The task is to find the pressure that brings the lattice parameter c of ZrRu3N4 (Cmmm) to 3.270 Å. A deviation of up to 0.001 Å is accepted. We use PBEsol in VASP 6.6.1. Only the settings 0, 3, 6 and 12 GPa are available for runs.

A first run at 6 GPa gives 3.263 Å.

A value that is too low calls for a change of setting. Since pressure usually shortens the lattice parameters, the change went toward 3 GPa. This gave 3.270 Å.

This is within the tolerance, and the search ends.